## Finding the biaxial strain in the (0001) plane that gives Al5GaAs3P3 (P3m1) the wanted mean nearest-neighbour distance

The aim here is to find the biaxial strain in the (0001) plane at which Al5GaAs3P3 (P3m1) has a mean nearest-neighbour distance of 2.4096 Å, within 0.0020 Å. The calculations use PBEsol in the unnamed code. Keep in mind that results exist only at -2, -1, 0, +1 and +2 %.

At 0 %, the first result is 2.3935 Å. The value so far is too low. Since stretching a crystal usually moves its atoms apart, the next setting to try is +1 %, which gives 2.4014 Å. From the last two runs, a linear estimate gives roughly +2.0 %. The next run is at +2 %, the nearest available, and gives 2.4087 Å. It is within the tolerance, so the search is done after three runs.